Which of 12 crystals of three elements has an entropy at 298 K of 10.89 J/(K·mol of atoms), within 1.00 J/(K·mol of atoms)? To answer this, the entropy at 298 K was calculated for one candidate at a time with PET-OMAD-S in UPET 0.3.1.

The volume per atom of each candidate, known from earlier calculations, is listed in the following table.

| candidate | structure | volume per atom (Å³) |
|---|---|---|
| In2BP3 | I-4m2 | 20.02 |
| HfPdSi | half-Heusler | 18.00 |
| Ga3InAs4 | P-4m2 | 24.05 |
| Li2AgAu | Heusler | 14.57 |
| AlB2N3 | Cmc2_1 | 7.17 |
| Hf3NbC4 | Pm-3m | 11.88 |
| In2HgSe4 | I-4 | 28.23 |
| Y2MgB6 | R-3m | 11.16 |
| Be2TeSe | I-42d | 19.36 |
| AlGa2Sb3 | P3m1 | 28.70 |
| BaTaO3 | cubic perovskite | 13.53 |
| TiSi3O8 | Pmmm | 8.51 |

Among crystals of three elements, a larger volume per atom has mostly gone with a higher entropy at 298 K in earlier results, and the choice of candidates follows this trend.

To begin, Li2AgAu is taken, giving an entropy at 298 K of 33.77 J/(K·mol of atoms). Too high. A crystal with a smaller volume per atom is chosen, AlB2N3 (7.17 Å³), and gives 6.51 J/(K·mol of atoms). A straight line through the last two results puts the target at a volume per atom of about 8.36 Å³. Of the remaining candidates, TiSi3O8 comes nearest (8.51 Å³) and gives 10.81 J/(K·mol of atoms). This matches 10.89 J/(K·mol of atoms) within the tolerance, and the search ends with this crystal.